This record asks which of 10 films with (10-10) faces has a surface energy of 2.065 J/m², to within 0.090 J/m². The surface energy is calculated for one candidate at a time with PBEsol in VASP.

Earlier calculations give the following values of mean nearest-neighbour distance for the candidates:

\begin{tabular}{lrrr}
\hline
candidate & crystal structure & film & mean nearest-neighbour distance (Å) \\
\hline
ZrTi2(10-10) & P6/mmm & 12.1 Å & 2.7259 \\
CuAuSb2(10-10) & P-3m1 & 7.4 Å & 2.6229 \\
PdIr5(10-10) & P-3m1 & 4.7 Å & 2.5744 \\
NaSrAs(10-10) & P-62m & 13.5 Å & 2.9949 \\
FeCo(10-10) & R-3m & 3.6 Å & 2.3799 \\
Ni(10-10) & hcp & 4.2 Å & 2.3843 \\
SiC(10-10) & NiAs type & 4.9 Å & 1.9679 \\
NiAs(10-10) & NiAs type & 15.6 Å & 2.3826 \\
Mn3FeTe4(10-10) & P-3m1 & 7.1 Å & 2.6129 \\
Ti2CN(10-10) & R-3m & 5.2 Å & 1.9450 \\
\hline
\end{tabular}

Earlier results for films with (10-10) faces show that those with a larger mean nearest-neighbour distance mostly have a lower surface energy, and this guided the choice of candidates. Starting with Mn3FeTe4(10-10), the calculated surface energy is 0.657 J/m². To bring the value up, a candidate with a smaller mean nearest-neighbour distance is needed. NiAs(10-10), whose mean nearest-neighbour distance is 2.3826 Å, gives 1.030 J/m². Too low. Moving to a smaller mean nearest-neighbour distance, the search takes SiC(10-10), at 1.9679 Å, which returns 2.921 J/m². Too high. Moving to a larger mean nearest-neighbour distance, the search takes FeCo(10-10), at 2.3799 Å, which returns 2.727 J/m². The search ended without a match. On the results gathered and the rule that guided the search, the wanted crystal should have a mean nearest-neighbour distance between 2.3799 Å and 2.3826 Å, but none of the untried candidates falls in that range. The closest result was that of FeCo(10-10), at 2.727 J/m².